FeNiB (Fmmm) and biaxial strain in the (100) plane: a step-by-step search for a wanted mean nearest-neighbour distance

The task is to find the biaxial strain in the (100) plane at which FeNiB (Fmmm) has a mean nearest-neighbour distance of 2.131 Å, give or take 0.001 Å. We use MACE-MPA-0 in MACE and try one setting after another. Only -1.5, -1, -0.5 and 0 % are available as settings for the runs, and any answer must be chosen from among them.

Our first calculation, at 0 %, yields 2.142 Å. Since the result so far is too high and since stretching a crystal usually moves its atoms apart, the sensible next step is -0.5 %. Running it gives 2.137 Å. Using a straight line through the last two points, we estimate that the target lies at about -1.10 %. The run at -1 %, the nearest available setting, yields 2.131 Å. The result lies within the tolerance, which means the search is finished. Reaching 2.131 Å took three runs.